**Finding a target band gap among sheets that contain hafnium**

Which of 9 sheets that contain hafnium has a band gap of 1.0 eV, within 0.1 eV? The band gap is calculated with PBE+D3(BJ) in VASP, one candidate at a time. From previous calculations, the mean nearest-neighbour distances of the candidates are:

\begin{tabular}{lrr}
\hline
candidate & form & mean nearest-neighbour distance (Å) \\
\hline
HfCdCl6 & single layer & 2.49 \\
Hf2SeS3 & single layer & 2.56 \\
Hf2IBrN2 & single layer & 2.42 \\
ZrHfS4 & 2 layers & 2.54 \\
HfSnS4 & single layer & 2.55 \\
ZrHf2Te2Se4 & 2 layers & 2.71 \\
Hf3Te3Se2S & single layer & 2.69 \\
Hf2TaSeS5 & 2 layers & 2.51 \\
HfSeS & parallel, S over Se & 2.58 \\
\hline
\end{tabular}

To choose among the candidates, we use what earlier results show for sheets that contain hafnium: a larger mean nearest-neighbour distance mostly comes with a smaller band gap.

We start with Hf3Te3Se2S. Its band gap comes out as 0.0 eV. Below the target. Next is HfSeS, with a mean nearest-neighbour distance of 2.58 Å, which is smaller. The calculation gives 0.6 eV. The linear estimate from the last two results is a mean nearest-neighbour distance of about 2.51 Å. The closest remaining candidate is Hf2TaSeS5 (2.51 Å). It gives 0.0 eV. The calculation for Hf2TaSeS5 moved away from the target. The mean nearest-neighbour distance does not decide everything, and the search continues from here. Since the value lies below the target, we take Hf2IBrN2, whose mean nearest-neighbour distance is smaller at 2.42 Å. Its result is 1.0 eV. This crystal is the one that was looked for, so the search stops here.